The search covers 10 crystals of space group I4/mmm and looks for a Young's modulus of 79.01 GPa ± 8.00 GPa. Each candidate gets its own MACE-MPA-0+D3(BJ) calculation in MACE 0.3.16.

The table lists the mean nearest-neighbour distance of every candidate, taken from earlier calculations.

| candidate | mean nearest-neighbour distance (Å) |
|---|---|
| Ba4Hf2TiSnO12 | 2.207 |
| Ba5CaSb2N2 | 2.845 |
| Sr4Sb2O | 2.823 |
| LiAuO | 1.995 |
| Cs2Pb2BrCl5 | 3.089 |
| Cs2Pb2Br5Cl | 3.167 |
| Ba3Sn2O7 | 2.251 |
| Sr2SiO4 | 2.040 |
| Ba3Lu2O6 | 2.271 |
| Ba3Pb2O7 | 2.309 |

Among crystals of space group I4/mmm, earlier results show that a larger mean nearest-neighbour distance mostly goes with a lower Young's modulus. This guides the choice. The search begins with Ba4Hf2TiSnO12, whose Young's modulus is 245.30 GPa. The value is too high. Next comes Cs2Pb2BrCl5, with a larger mean nearest-neighbour distance of 3.089 Å, and it gives 27.13 GPa. The last two results, joined by a straight line, call for a mean nearest-neighbour distance near 2.879 Å. Among the candidates left, Ba5CaSb2N2 at 2.845 Å comes nearest and gives 60.30 GPa. From a straight line through the last two points, the target falls at a mean nearest-neighbour distance of about 2.707 Å. We take Sr4Sb2O (2.823 Å), the nearest one left, and get 71.30 GPa. This crystal is the one the search looks for, and the search ends after four runs.